Among 10 films that contain tantalum, I searched for one with a density of states near the Fermi level of 0.486 states/eV per atom, within 0.030 states/eV per atom. The calculations used PBE in CP2K, one candidate per run.

I looked up the mean nearest-neighbour distance for each candidate in earlier calculations. The table below lists them.

```
candidate     crystal structure                     film  mean nearest-neighbour distance (Å)
TaWO4(100)                 Cmmm                   14.0 Å                               1.9735
TaAgW3(010)                  Cm                    9.1 Å                               2.6843
TaNb2W3(100)                  –  10 Å, Ta at the surface                               2.7091
TaV(100)                   Cmmm                    9.6 Å                               2.6251
Ta3B4(010)                 Immm                    8.2 Å                               2.0337
TiTaSi2(010)               Cmmm                   11.4 Å                               2.5831
TaC(11-20)             P6_3/mmc                    7.4 Å                               2.0916
TaNbAsP(010)               Imm2                   10.2 Å                               2.5369
TaWSi4(010)                Cmmm                   15.9 Å                               2.5967
TaW2(001)                  Fmmm                   13.5 Å                               2.7303
```

For films that contain tantalum, earlier results link the two properties. Those with a larger mean nearest-neighbour distance mostly have a higher density of states near the Fermi level. I picked candidates on that basis. The first candidate is TaNb2W3(100). Its density of states near the Fermi level comes out as 1.205 states/eV per atom. The value is too high. Next came TaWO4(100), with a smaller mean nearest-neighbour distance of 1.9735 Å. That gives 0.466 states/eV per atom. So this is the crystal that meets 0.486 states/eV per atom.